### Matching a wanted mean nearest-neighbour distance among crystals of three elements

Which of 10 crystals of three elements has a mean nearest-neighbour distance of 2.057 Å, within 0.030 Å? We calculate the mean nearest-neighbour distance for one candidate at a time, with PBEsol in VASP. The candidates and their known mean atomic masses are listed below.

| candidate | structure | mean atomic mass (u) |
|---|---|---|
| NaNbO3 | Cmcm | 33 |
| Nb4As2O | P-6m2 | 77 |
| K2WO4 | C2/m | 47 |
| Sc2AlP3 | P-6m2 | 35 |
| IrSbTe | Pca2_1 | 147 |
| CaCN2 | I-42d | 20 |
| Y2SbP | P4/mmm | 83 |
| Cd3Pt3Pb2 | Pmm2 | 167 |
| Hf4TaC5 | I4/mmm | 95 |
| LiLuO2 | I4_1/amd | 53 |

Earlier results show that for crystals of three elements the mean atomic mass and the mean nearest-neighbour distance mostly rise together: a higher mean atomic mass, a larger mean nearest-neighbour distance. The choice follows this rule. Nb4As2O comes first and gives 2.301 Å. Too high. We move to a lower mean atomic mass and take K2WO4 (47 u), which gives 2.040 Å. That matches the target of 2.057 Å, so this crystal is the one sought. The search ends after two runs.